# Finding the pressure for a target density in MgH2 (rutile)

At which pressure does the density of MgH2 (rutile) come to 1.59 g/cm³, within 0.02 g/cm³? This is answered with calculations in VASP 6.6.1, using PBE+D4. Runs can be carried out at 0, 4, 8 and 16 GPa and at no other settings.

We begin with a run at 0 GPa. This gives 1.47 g/cm³.

The current value is too low. From physics, pressure raises the density. The search therefore moves to 4 GPa. This run gives 1.58 g/cm³.

This is within the tolerance of the target. The search stops here.